### Which of the crystals that contain sulfur has the wanted minimum direct gap?

This search covers 12 crystals that contain sulfur. The target is a minimum direct gap of 1.556 eV, within 0.060 eV. We run PBEsol in the unnamed plane-wave code for one candidate at a time.

Earlier calculations provide one more number per candidate, the formation energy. See the table.

| candidate | structure | formation energy (eV/atom) |
|---|---|---|
| KSbS2 | C2/c | -0.755 |
| CaMg2ZnCd2S6 | Cm | -1.119 |
| ZnCd3S4 | P-43m | -0.681 |
| Zn2SeS | Pmn2_1 | -0.737 |
| Sr3SeS2 | P-3m1 | -2.163 |
| KMg2InS4 | I-42m | -1.113 |
| PbS | rock salt | -0.564 |
| Zn3PbS4 | P3m1 | -0.652 |
| Sc2CuAgS4 | I-4 | -1.148 |
| Zn2CdTe2S | Cm | -0.478 |
| Be3CdSeS3 | R3m | -0.805 |
| ZnCd2S3 | C2 | -0.698 |

Which candidate comes next? For crystals that contain sulfur, earlier results help. A higher formation energy there mostly means a smaller minimum direct gap. The first candidate is Sr3SeS2. The calculation gives 2.617 eV. The value is above the target. So the next crystal should have a higher formation energy. Sc2CuAgS4 has -1.148 eV/atom, and it gives 1.576 eV. This matches the target of 1.556 eV. The search ends here.